### Effect of uniaxial strain along z on the shortest interatomic distance of ZnSe (zinc blende), with a target value in view

At which uniaxial strain along z does the shortest interatomic distance of ZnSe (zinc blende) reach 2.478 Å, within 0.001 Å? I answer this with r2SCAN calculations in the unnamed code. I can run calculations only at the following settings: 0, +0.5, +1, +1.5, +2, +2.5 and +3 %.

Starting at +1.5 %, I get 2.466 Å. Result so far: too low. It is known that stretching a crystal usually moves its atoms apart, which points to +2.5 %. That run gives 2.474 Å. The linear estimate from the last two runs is about +3.00 %. I run the closest setting, +3 %, and get 2.478 Å. It matches the target of 2.478 Å within the tolerance. Search complete.